My goal was a density of 3.91 g/cm³ for Si (diamond), within 0.10 g/cm³, by adjusting the share of Si replaced by Ge. I did the calculations in GPAW 26.7.0 at the r2SCAN level. Of all the settings, only 0, 12.5, 50, 87.5 and 100 % are open to me for runs.

I started at 0 % and got 2.31 g/cm³. The value from my first run was too low, and that run had used the last setting available in that direction. That left one side only, so I tried 50 % and got 3.89 g/cm³. This is close enough to 3.91 g/cm³, and the search ended with that run.